Identifying one of the crystals that contain copper with a specified volume per atom

Of 12 crystals that contain copper, the one whose volume per atom equals 21.23 Å³ to within 0.50 Å³ is to be identified. Calculations are done singly, with HSE06 using VASP. The mean atomic mass is already known for every candidate and is listed below.

```
candidate    structure  mean atomic mass (u)
ScCuSe2           R-3m                  66.6
Cu3P         ReO3 type                  55.4
Ga2CuAgO4        P-6m2                  46.9
Mg2InCuS4        I-42m                  44.4
TlCuSe2          I-42d                 106.5
Sc2CuAgO4         P2/m                  40.7
InCd2CuSe4       I-42m                  89.9
AlCuTe2         Pmn2_1                  86.4
InCuTeS             Cc                  84.5
Al2Cu           I4/mmm                  39.2
Cu2HgSnSe3S         Cm                  89.4
BeCu2GeTe4         I-4                  89.9
```

Earlier results for crystals that contain copper show that those with a higher mean atomic mass mostly have a larger volume per atom. This trend guides the choice of candidates here.

The first calculation, for BeCu2GeTe4, yielded 25.64 Å³. As the value is too high, the search moved to a lower mean atomic mass, choosing InCuTeS (84.5 u). The calculation gave 25.78 Å³. The result for InCuTeS moved away from the target, contrary to the rule of thumb. The mean atomic mass is evidently not the sole factor. The search continues. As the value is too high, the search moved to a lower mean atomic mass, choosing ScCuSe2 (66.6 u). The calculation gave 25.32 Å³. The value lies above the target. The next calculation was for Ga2CuAgO4, which has a lower mean atomic mass (46.9 u), and the result was 11.56 Å³. A linear estimate from the last two results placed the target at a mean atomic mass of about 60.7 u. The nearest candidate left was Cu3P (55.4 u), which gave 21.28 Å³. This identifies the crystal in question, and no further candidates were examined.